We seek the biaxial strain in the (001) plane at which the minimum direct gap of HfIn2GeO7 (Cm) comes to 2.57 eV, within 0.02 eV. Each run is a calculation with PBEsol in VASP. Calculations can be run only at the settings -3, -1.5, 0, +1.5 and +3 %.

The search starts at 0 %, where the value is 2.49 eV. The result lies below the target. A single run cannot reveal the trend, so the next run is at -1.5 %. The value there is 2.56 eV. This lies within the tolerance. The search ends here.